We seek, among 13 crystals with the rock-salt structure, a crystal whose Debye temperature is 388.3 K, to within 30.0 K. Candidates are calculated one after another with r2SCAN in VASP.

The following table gives the volume per atom of the candidates. The values come from earlier calculations.

```
candidate  volume per atom (Å³)
AgCl                      21.27
ScSb                      25.54
AlN                        8.20
HgSe                      23.76
CaS                       23.16
LaP                       27.90
SrO                       17.27
SnO                       16.18
ScAs                      20.58
ScN                       11.47
ZrSi                      19.72
KH                        22.67
BaS                       33.56
```

Among crystals with the rock-salt structure, a larger volume per atom has in earlier results mostly gone together with a lower Debye temperature. The search draws on this tendency.

The search starts with LaP. The result is 335.5 K. The next candidate, ScSb, has a smaller volume per atom of 25.54 Å³, since the last result was too low. It gives 311.0 K. The result for ScSb moved away from the target, against the rule of thumb. The volume per atom is evidently not all that counts. The search continues. Since the value is too low, the next candidate should have a smaller volume per atom. For HgSe (23.76 Å³), the result is 160.7 K. Against the rule of thumb, HgSe lies further from the target than before. The volume per atom is therefore not the only influence. The search goes on. The next candidate, ZrSi, has a smaller volume per atom of 19.72 Å³, since the last result was too low. It gives 388.9 K. With this result the target is met within the tolerance. This crystal is the answer, and the search took four runs.